Volume per atom of W2Si3Ge (Amm2) as a function of biaxial strain in the (001) plane

Target: a volume per atom of 14.140 Å³ ± 0.030 Å³ for W2Si3Ge (Amm2). Parameter varied: biaxial strain in the (001) plane. Method: PBEsol, GPAW 26.7.0. Calculations can be carried out at the following settings only: 0, +0.8, +1.6 and +2.4 %.

At 0 % the first result is 13.791 Å³.

The current result is too low. It is known that stretching a crystal usually gives it more volume, so the search moves to +1.6 %, where the value is 14.152 Å³. This meets the target of 14.140 Å³: at +1.6 % the result is 14.152 Å³, after two runs in all.